Target effective hole mass within crystals that contain gallium

Which of 10 crystals that contain gallium has an effective hole mass of 0.20 mₑ within 0.02 mₑ? Effective hole mass is calculated one candidate at a time with PBEsol in VASP. Each candidate's band gap is already known from earlier calculations:

```
candidate          band gap (eV)
ScGa2In3P6 (Cm)              0.9
Al3GaSe6 (R3)                0.6
Al3GaSb3P (Pm)               0.3
Ga3InP4 (P-43m)              1.2
AlGa3In8P12 (P1)             0.8
Al4GaInN6 (P1)               2.6
NbGaPb2O6 (Amm2)             2.0
Mg2GaCuS4 (I-42m)            1.6
Al3GaIn4P8 (P3m1)            1.3
KGaSe2 (I-42d)               1.7
```

For crystals that contain gallium, earlier results link a larger band gap mostly to a larger effective hole mass. The choice of candidates follows this.

1. Starting with Mg2GaCuS4: effective hole mass 0.78 mₑ.
2. The value is above the target, so the next candidate has a smaller band gap. This is Al3GaSb3P (0.3 eV), which gives 0.20 mₑ.

Close enough to 0.20 mₑ, so this is the crystal sought.